The task is to determine the pressure that brings the density of W (bcc) to 19.43 g/cm³ within 0.03 g/cm³. All runs use PBE in Quantum ESPRESSO. The set of permitted settings is 0, 4, 8 and 12 GPa. Runs outside this set are not possible.

At 0 GPa, the first result is 18.94 g/cm³.

Status: too low. Because pressure raises the density, the search moves to 8 GPa, which yields 19.42 g/cm³.

This satisfies the tolerance, so no further runs are needed. Total: two runs.